# Finding a wanted work function among films with (100) faces

Among 12 films with (100) faces, I wanted to find one with a work function of 3.9 eV, allowing 0.1 eV. Rather than calculating all of them, I computed the work function with PBE in VASP for one candidate after another.

From earlier calculations, the mean nearest-neighbour distance of each candidate is already known. I list these values in the following table.

```
candidate,crystal structure,film,mean nearest-neighbour distance (Å)
CoAuSi2(100),Pmn2_1,3.5 Å,2.2381
La2CdCu2(100),Cmmm,6.5 Å,2.7999
AlNiPtAs(100),Pmn2_1,5.6 Å,2.4039
Co2MoB4(100),Immm,7.6 Å,1.9194
NiPdSiGe(100),Pmn2_1,5.2 Å,2.3358
CoSbO4(100),I-4m2,7.8 Å,1.9152
RhIrO4(100),Cmmm,12.8 Å,1.9661
LiFeAs(100),P4/nmm,3.8 Å,2.4280
ZnAl4Pd(100),I422,9.3 Å,2.5400
LaSbTe(100),P4/nmm,11.1 Å,3.1470
Ti5Al9Ag6(100),–,"10 Å, Ag at the surface",2.7273
HfNiSi2(100),Pmn2_1,7.7 Å,2.4321
```

To choose among the candidates, I rely on a trend seen in earlier results for films with (100) faces: where the mean nearest-neighbour distance is larger, the work function is mostly smaller.

A first calculation, for CoSbO4(100), gives 5.6 eV. Since the value exceeds the target, the next candidate should have a larger mean nearest-neighbour distance. I chose Ti5Al9Ag6(100) (2.7273 Å) and obtained 4.1 eV. On a linear estimate, the target corresponds to a mean nearest-neighbour distance of about 2.8356 Å. Among the candidates not yet tried, La2CdCu2(100) is closest with 2.7999 Å. Its result is 3.2 eV. In all, I made three runs in this search. On the evidence of those runs and of the rule by which candidates were chosen, the crystal I was seeking should have a mean nearest-neighbour distance between 2.7273 Å and 2.7999 Å, but no candidate left untried lies in that interval. The closest value among my results was 4.1 eV, obtained for Ti5Al9Ag6(100).